Task: search 13 crystals that contain selenium for a density of 5.2 g/cm³ within 0.1 g/cm³, running PBEsol in SIESTA for one candidate at a time. The mean atomic mass of each candidate is already known:

| candidate | mean atomic mass (u) |
|---|---|
| ZnCu2SnSe3S (Cm) | 73 |
| Mg4TeSeS2 (P3m1) | 46 |
| Hg4TeSe3 (Cm) | 146 |
| In4SeC2S (I-4) | 74 |
| MgWSe4 (P2/c) | 87 |
| Cd4Te2SeS (Cm) | 102 |
| Ge4SnTe2Se3 (R3m) | 90 |
| NaAgSe (P4/nmm) | 70 |
| MgZnCdSe3 (P3m1) | 73 |
| ZnPd5Se (P4/mmm) | 97 |
| Te3Se (Im-3m) | 115 |
| Na2Cu2TeSe (P4mm) | 63 |
| Cd4Te3Se (R3m) | 114 |

For crystals that contain selenium, earlier results show that those with a higher mean atomic mass mostly have a higher density, so the choice follows mean atomic mass. We start with Ge4SnTe2Se3: 5.9 g/cm³. Too high, so the next pick has a lower mean atomic mass: In4SeC2S, 74 u, giving 5.8 g/cm³. To bring the value down, we choose a lower mean atomic mass. Na2Cu2TeSe has 63 u and gives 5.2 g/cm³. This is the crystal sought, found after three runs.